Searching crystals of three elements for a wanted volume per atom

Among 12 crystals of three elements, which one reaches a volume per atom of 17.58 Å³ within 0.60 Å³? The volume per atom is calculated for a single candidate at a time, using PET-OMAD-S in UPET 0.3.1. The mean atomic mass of each candidate is already known and is listed below.

```
candidate,structure,mean atomic mass (u)
Cd3SeS2,Imm2,80.05
VAlO4,Cmcm,23.65
Sc2GaCu,P4/mmm,55.80
HfMoO5,Pmn2_1,50.63
Ge3SnSe4,Cm,81.56
W4SiGe5,Imm2,112.66
MgMoN2,P6_3/mmc,37.07
ZrSn3C4,P-43m,61.92
Ta2Nb3P5,Amm2,79.55
GaIn3As4,Cm,89.23
Al3Ga2As5,R3m,59.50
CsCd4As3,R-3m,100.91
```

Among crystals of three elements, a higher mean atomic mass has mostly gone together with a larger volume per atom in earlier results. This helps us decide which candidate to try.

Starting with W4SiGe5, we get 19.89 Å³. The result is above the target, so we pick a crystal with a lower mean atomic mass. CsCd4As3, at 100.91 u, gives 27.36 Å³. For CsCd4As3 the result moved the wrong way, against the rule of thumb, which shows that the mean atomic mass does not settle everything. The search continues. To bring the result down, we choose Al3Ga2As5, whose mean atomic mass is lower at 59.50 u. The calculation gives 22.83 Å³. That is too high, so next comes a crystal with a lower mean atomic mass: MgMoN2, whose mean atomic mass is 37.07 u. It gives 9.57 Å³. From the last two results, a straight line reaches the target at a mean atomic mass of about 50.62 u. We take HfMoO5 (50.63 u), the nearest remaining candidate, and get 14.09 Å³. The value is too low. Sc2GaCu has a higher mean atomic mass, namely 55.80 u, so it comes next, giving 17.46 Å³. This is the crystal we were looking for, and the search ends here.